Screening crystals of space group Pmc2_1 that contain silicon for a specified Debye temperature

Of 9 crystals of space group Pmc2_1 that contain silicon, which reaches a Debye temperature of 388 K, within 8 K? Calculations with PBEsol in the unnamed code answer this, one candidate at a time. Earlier calculations provide the volume per atom listed below for each candidate.

| candidate | volume per atom (Å³) |
|---|---|
| Th2SiGe | 24.2 |
| VCo2WSi2 | 12.0 |
| Ti2SiC | 11.6 |
| NiIrSi2 | 13.0 |
| PdPtSi2 | 14.7 |
| CoPtSi2 | 13.1 |
| PtIrSi2 | 14.5 |
| PdPtSiGe | 15.4 |
| NiPdSiGe | 13.8 |

Within crystals of space group Pmc2_1 that contain silicon, earlier results show volume per atom and Debye temperature mostly moving in opposite directions, a larger volume per atom with a lower Debye temperature. This guides the search.

For NiIrSi2, the first candidate, the Debye temperature is 402 K. The value lies above the target, so CoPtSi2 is chosen for its larger volume per atom, 13.1 Å³. It yields 452 K. CoPtSi2 gives a result further from the target, contrary to the rule of thumb. So more than volume per atom matters. Since the result lies above the target, the next candidate should have a larger volume per atom. The choice is PdPtSi2 (14.7 Å³), giving 370 K. Following a linear estimate, the target should lie at a volume per atom of about 14.3 Å³. No remaining crystal is closer to this than PtIrSi2, at 14.5 Å³. Its result is 387 K. This is within the tolerance, and the search stops at this crystal after four runs.